### Among crystals that contain nickel, a crystal with the wanted mean nearest-neighbour distance

We are looking among 9 crystals that contain nickel for one with a mean nearest-neighbour distance of 2.634 Å, to within 0.010 Å. Each candidate is calculated separately with PBEsol in VASP 6.6.1.

For every candidate we already know the mean atomic mass. It is listed below.

```
candidate           mean atomic mass (u)
Ti3NiS6 (R-3)                       39.5
Fe5Co3Ni2 (Cmmm)                    57.3
Fe2CoNi4Pt (Pmmm)                   75.1
BaEuNi4P4 (C2/m)                    64.8
SrLaNi2S6 (Fm-3m)                   53.6
Y3ScNi4Bi4 (P-43m)                 115.2
Co4NiPd3 (Amm2)                     76.7
Fe2NiAg (P3m1)                      69.6
Ni2Sb2PCl (P2_1)                    71.2
```

Among crystals that contain nickel, a higher mean atomic mass mostly goes with a larger mean nearest-neighbour distance, according to earlier results. This tells us where to look first.

For SrLaNi2S6, the first candidate, the mean nearest-neighbour distance is 2.436 Å. Too low. The next candidate is Co4NiPd3, with a higher mean atomic mass of 76.7 u, and it gives 2.491 Å. Since we fell short, we look for a higher mean atomic mass. Y3ScNi4Bi4, at 115.2 u, gives 2.725 Å. No crystal was found in this search. The rule we followed, read together with the values calculated so far, puts the mean atomic mass of the wanted crystal between 76.7 u and 115.2 u. We have no untried candidate in that interval, so the search stops. Of everything computed, Y3ScNi4Bi4 came nearest, with 2.725 Å.